The aim is a lattice parameter a of 5.913 Å for CdSe (zinc blende), with a tolerance of 0.010 Å. The required pressure is located by a series of r2SCAN calculations in VASP 6.6.1. The settings considered here are restricted to 0, 2, 4, 6 and 8 GPa.

A first calculation at 0 GPa gives 6.143 Å. It is known that pressure usually shortens the lattice parameters. With the current value too high, the calculation was therefore repeated at 4 GPa, which yielded 6.008 Å. A straight line through the last two runs reaches the target at about 6.8 GPa. The nearest available setting, 6 GPa, gives 5.954 Å. From a straight line through the two most recent results, the target is expected at about 7.5 GPa. The run is made at 8 GPa, the nearest available setting, and gives 5.906 Å. This lies within the tolerance, and the search was concluded after four runs.

A complete list of the runs, arranged chronologically, is given in the following table.

```
pressure (GPa)  a (Å)
0               6.143
4               6.008
6               5.954
8               5.906
```